### On the biaxial strain in the (001) plane at which CoAuSe4 (P2_1/c) attains a prescribed density

For CoAuSe4 (P2_1/c), the aim is a density of 8.196 g/cm³, within 0.020 g/cm³, and the quantity to be varied is the biaxial strain in the (001) plane. The calculations were carried out at the PET-MAD-S 1.6 level in UPET. Calculations are, however, available only at -2, -1, 0, +1 and +2 %, so the answer must be drawn from these settings alone.

A first calculation at 0 % produces 8.102 g/cm³. It is known that stretching a crystal usually lowers its density. As the result obtained so far is too low, the search moves accordingly to -2 %, where the value is 8.305 g/cm³. Taking the last two results to lie on a straight line gives an estimate of about -0.9 %, and the run is made at the nearest available setting, -1 %. It gives 8.205 g/cm³. The target of 8.196 g/cm³ is thereby met to within the tolerance, and the search stops here.